### Tuning the minimum direct gap of Al2GaN3 (C222) by varying the pressure

The task is to find the pressure that gives Al2GaN3 (C222) a minimum direct gap of 3.425 eV within 0.002 eV. Each run is an LDA calculation in CP2K 2026.2. All geometries come from an earlier relaxation with r2SCAN. Runs are restricted to the following settings: 0, 2.5, 5 and 7.5 GPa.

I started at 0 GPa, which gives 3.334 eV. The opening run was at the limit of the settings and gave too low a value. All other settings are therefore on the same side, and 5 GPa came next. It returned 3.430 eV. The target lies between the results at 0 GPa and 5 GPa, so the next run is at 2.5 GPa, between the two. It gives 3.422 eV. Neither 2.5 GPa nor 5 GPa gets within the tolerance of the target value 3.425 eV, although the target lies between their results and no setting lies between them. 2.5 GPa is nearer, at 3.422 eV. Linear interpolation between the two gives about 3.4 GPa.